The task is to find the biaxial strain in the (0001) plane at which Ge2PbTe3 (P-3m1) has a minimum direct gap of 0.531 eV, allowing a deviation of 0.008 eV. To do so, we perform calculations with PBEsol in PySCF 2.15.1. The crystal structures used here had previously been relaxed with PBE. The available settings are limited to -0.5, 0, +0.5 and +1 %, and the answer must be sought among these.

The first run, at 0 %, gives 0.506 eV.

This is too low. Since a single run does not tell us in which direction to go, we make a second run at -0.5 %, which gives 0.457 eV.

The last step went the wrong way, so we turn to the other side and try +0.5 %. This gives 0.546 eV.

The results for 0 % and +0.5 % bracket the target of 0.531 eV, and there is no setting between them. Neither result lies within the tolerance. The best we can report is +0.5 %, which gives 0.546 eV, together with a linear estimate of about +0.31 % for the setting that would meet the target.